At what thickness of a film with (11-20) faces does the electron affinity of Mg3HgTe3S (P3m1) reach 3.3 eV, to within 0.1 eV? We answer this with calculations using PBEsol in GPAW. Runs are available only at 4.5, 6.7, 8.9 and 11.1 Å, and no intermediate settings may be used.

A first calculation at 8.9 Å yields 3.8 eV. This is too high, and a single run does not tell us which way to go, so we make a second run at 11.1 Å. It gives 3.9 eV. The last step went the wrong way, so we try 6.7 Å, on the other side. This gives 3.6 eV. The last step went the right way but not far enough, so we continue further to 4.5 Å. This gives 3.3 eV. That is close enough to 3.3 eV to meet the tolerance, and the search is therefore finished.